Among 17 crystals that contain silicon, we seek one whose minimum direct gap is 3.557 eV, to within 0.100 eV. Each candidate is calculated in turn with r2SCAN, using VASP. It should be mentioned that the crystal structures had been relaxed with PBE before these values were calculated.

For all candidates, the mean atomic mass is known in advance. The values are as follows.

```
candidate     structure  mean atomic mass (u)
Si4Ge3Sn             Cm                  56.1
Ga2SiGeO7            Cm                  32.0
VCoSi      half-Heusler                  46.0
Ru4SiGe3             R3                  81.3
TiSi3O8            C222                  21.7
Ag2SiPbS4          C2/m                  72.4
Si2Ge              C2/m                  42.9
Si4GeC5            P3m1                  24.5
Si3CO8             Fmm2                  18.7
Si2Ge             P-3m1                  42.9
Si5Ge6Sn             Cm                  57.9
HfSi2SnO8            P3                  40.1
CdSi2SnO7            C2                  36.3
Si5Ge3               Pm                  44.8
Si3SnC4             R3m                  31.4
Zr2Si3C5            R3m                  32.7
YInSi2O7             C2                  33.8
```

Since earlier results for crystals that contain silicon show that a higher mean atomic mass mostly accompanies a smaller minimum direct gap, we let the mean atomic mass guide the choice.

1. The first candidate is Ga2SiGeO7. Its minimum direct gap comes out as 3.121 eV.
2. As the result is too low, we proceed to Si4GeC5, whose mean atomic mass of 24.5 u is lower. The calculation gives 3.255 eV.
3. Since the value is too low, the next candidate should have a lower mean atomic mass. We choose TiSi3O8 (21.7 u), which gives 3.570 eV.

This crystal is therefore the one sought, and the search ends here.